# Which of the crystals of space group Cm has the wanted band gap

Which of these 12 crystals of space group Cm has a band gap of 2.825 eV, within 0.100 eV? I answered this with rSCAN calculations in VASP, one candidate after another. The crystal structures were relaxed beforehand with r2SCAN, not with the method used here. The candidates and their mean atomic masses, which are already known:

```
candidate   mean atomic mass (u)
TaNb3AsP3                   78.4
Al2GaAuSb4                 101.0
Zr2Hf4CN5                   81.5
Al4GaInN6                   31.4
Mg5Se2S3                    37.6
Ge2BiSbTe5                 123.8
Ta2Nb4O15                   46.4
Ta2Nb4S15                   57.8
Sn5C3                       78.7
Si5Ge6Pb                    65.3
HfTaW2N4                    97.9
Ta2Nb4Se15                  91.3
```

Among crystals of space group Cm, a higher mean atomic mass has mostly gone with a smaller band gap in earlier results, so I let that guide which candidate to try.

1. The first candidate is Ta2Nb4S15, and its band gap comes out as 0.458 eV.
2. Too low, so I move to a lower mean atomic mass and pick Al4GaInN6 (31.4 u). The result is 2.813 eV.

So this is the one, found after two runs.